Consider SiGe (Pmma). Calculations with GFN1-xTB in tblite are used to find the strain along [001] under uniaxial stress at which its volume per atom equals 23.16 Å³, to within 0.02 Å³. In this exercise the calculations can be carried out only at the settings 0, +1.2, +2.4 and +3.6 %, so the answer must be chosen from among these values.

The first run, at 0 %, gives 23.10 Å³. At this stage the value is too low. It is known that stretching a crystal usually gives it more volume, and so the setting +2.4 % should bring the value closer to the target. The run gives 23.30 Å³. Drawing a straight line through the last two results, we expect the target near +0.7 %. We therefore run at +1.2 %, the closest setting available, and obtain 23.20 Å³. The settings 0 % and +1.2 % are neighbours among those available, and the target of 23.16 Å³ lies between their results, yet neither result falls within the tolerance. The closer of the two is +1.2 %, with 23.20 Å³. A straight line drawn between the two results would reach the target at about +0.7 %.